**On the pressure required for a given lattice parameter a of RuAs2 (Pnnm)**

For RuAs2 (Pnnm), the pressure is sought at which the lattice parameter a comes to 5.3808 Å, within 0.0020 Å. Each run is a calculation with PET-OMat-S+D3(BJ) in UPET 0.3.1. The set of settings at which calculations were possible is limited to 0, 2, 4 and 6 GPa.

A first run is made at 0 GPa, giving 5.4284 Å. At this stage the result is too high. It is known that pressure usually shortens the lattice parameters, and the search therefore moves to 2 GPa. This setting gives 5.4123 Å. A straight line through the last two results reaches the target at about 5.9 GPa. The nearest available setting is 6 GPa, which gives 5.3811 Å. Since this agrees with the target of 5.3808 Å to within the tolerance, the search concludes after three runs.